The task is to find the strain along [100] under uniaxial stress at which VNiPt (Imm2) has a density of states near the Fermi level of 0.755 states/eV per atom, within 0.005 states/eV per atom. The runs use PBE in GPAW. The crystal structures were relaxed beforehand with another method, PBEsol. Only the following settings are available: -2, -1, 0, +1 and +2 %.

The first run, at 0 %, gives 0.793 states/eV per atom. That is too high, and one run alone does not show which way to go, so a second run is made at +2 %. It gives 0.835 states/eV per atom. The straight line through the last two points meets the target near −1.8 %. Next, then, is −2 %, with 0.745 states/eV per atom. Since the target falls between the values at −2 % and 0 %, −1 % is tried, giving 0.768 states/eV per atom. Between the neighbouring settings −2 % and −1 % the result passes the target of 0.755 states/eV per atom, yet both miss the tolerance. So the search ends without a match. −2 % comes closest with 0.745 states/eV per atom, and a straight line between the two points gives about −1.6 % for the target.